The goal: among 13 crystals that contain phosphorus, find a volume per atom of 24.61 Å³. Within 0.60 Å³ is fine. The volume per atom comes from MACE-MPA-0, run in MACE 0.3.16, candidate by candidate. The table lists the mean atomic mass for each candidate. We have those numbers already.

| candidate | mean atomic mass (u) |
|---|---|
| Al3GaIn2P6 (P31m) | 47.18 |
| P2C (Pa-3) | 24.65 |
| Ba3ZnP2Te (P4/mmm) | 95.27 |
| LiPS2 (P-3m1) | 25.51 |
| CsP2 (cubic Laves) | 64.95 |
| Mg3AsP (Cmme) | 35.76 |
| Mg2InPO2 (I4/mmm) | 37.73 |
| Si3P4 (P-43m) | 29.74 |
| Al2Ga2P3N (Cm) | 37.54 |
| Al6As3P2N (P31m) | 38.55 |
| In6As3P2N (P3m1) | 82.47 |
| CuIr2P2I2 (F-43m) | 109.10 |
| Fe3NiP4 (Cm) | 43.77 |

We look at earlier results for crystals that contain phosphorus. Those with a higher mean atomic mass mostly show a larger volume per atom. So we choose with that in mind. We start with Al6As3P2N. Its volume per atom comes out at 19.67 Å³. The value is too low, so we move to a higher mean atomic mass. We take CsP2 (64.95 u) and get 24.23 Å³. This crystal fits. The search ends here.